### Finding the biaxial strain in the (001) plane that gives TiMoTe4 (P4/mmm) the wanted maximum atomic spin moment

Target for TiMoTe4 (P4/mmm): a maximum atomic spin moment of 1.281 μB, within 0.006 μB. I change the biaxial strain in the (001) plane and calculate each setting with PBEsol in GPAW 26.7.0. For this, I am restricted to runs at -1.5, -0.75, 0, +0.75 and +1.5 %.

The first run, at -1.5 %, gives 1.109 μB. My starting point was already at the end of the range, and the result there was too low. That leaves only one direction to go, so the next run was -0.75 %, which gave 1.187 μB. The linear estimate from the last two runs is about +0.15 %. I used 0 %, the closest setting, and got 1.235 μB. By a straight line through the last two results, the target lies at about +0.72 %. I ran the nearest setting, +0.75 %, and got 1.264 μB. A straight line through the last two runs reaches the target at about +1.19 %. The nearest setting available is +1.5 %, which gives 1.295 μB. No setting hits the target. +0.75 % and +1.5 % are neighbours, and 1.281 μB lies between their results, but neither is within tolerance. The closest is +1.5 % with 1.295 μB. A straight line between the two reaches 1.281 μB at about +1.16 %.

Here are all the runs described above, in the order I made them.

| strain (%) | max. spin moment of an atom (μB) |
|---|---|
| -1.5 | 1.109 |
| -0.75 | 1.187 |
| 0 | 1.235 |
| 0.75 | 1.264 |
| 1.5 | 1.295 |